## Screening phosphorus-doped crystals by maximum gap near the Fermi level

Question: which of these 13 phosphorus-doped crystals reaches a maximum gap near the Fermi level of 1.416 eV, within 0.080 eV? We answer it with r2SCAN+D3(BJ)-ATM in the unnamed plane-wave code, one candidate per run.

For each candidate, the change in volume per atom is known from earlier work. Here are the values.

| candidate | crystal structure | defect | change in volume (%) |
|---|---|---|---|
| CuBC4N4 | P-43m | P-doped, cell of 40 atoms | 2.628 |
| Ba3In2SeO5 | P4/mmm | P-doped, cell of 44 atoms | 0.155 |
| GaAgSe2 | I-42d | P-doped, cell of 32 atoms | -1.062 |
| InSiTe3 | P-31m | P-doped, cell of 30 atoms | -2.221 |
| LiNbO2 | P6_3/mmc | P-doped, cell of 32 atoms | 5.474 |
| Ca3SiO | Imma | P-doped, cell of 40 atoms | -0.659 |
| WMo3S8 | Pmm2 | P-doped, cell of 24 atoms | -1.022 |
| Ba2LaSbO6 | R-3 | P-doped, cell of 40 atoms | 3.260 |
| As2Te3 | R-3m | P-doped, cell of 35 atoms | -1.139 |
| Ba2LaTaO6 | R-3 | P-doped, cell of 30 atoms | 3.785 |
| AlCdBiTe | R3m | P-doped, cell of 28 atoms | -2.315 |
| BiVO4 | I4_1/amd | P-doped, cell of 36 atoms | 5.234 |
| ZnGeO3 | R3c | P-doped, cell of 40 atoms | 4.374 |

This rule holds for phosphorus-doped crystals in earlier results: if the change in volume per atom is larger, the maximum gap near the Fermi level is mostly larger too. It guides the search. For P-doped AlCdBiTe, the first candidate, the maximum gap near the Fermi level is 0.496 eV. The value is below the target. So the next crystal should have a larger change in volume per atom. P-doped Ba3In2SeO5 has 0.155 %, and it gives 0.248 eV. P-doped Ba3In2SeO5 gives a result further from the target. This contradicts the rule of thumb. Other things besides the change in volume per atom matter. We keep searching. Since the value falls short of the target, P-doped ZnGeO3 was taken next because of its larger change in volume per atom of 4.374 %. The result is 1.153 eV. The result is too low, so we go to a larger change in volume per atom. The next candidate is P-doped BiVO4 (change in volume per atom 5.234 %). We get 1.002 eV. Against the rule of thumb, P-doped BiVO4 moves us away from the target. The change in volume per atom is clearly not all that counts. The search continues. Since we fell short, we look for a larger change in volume per atom. P-doped LiNbO2, at 5.474 %, gives 1.469 eV. The search ends here, after five runs. This is the crystal we looked for.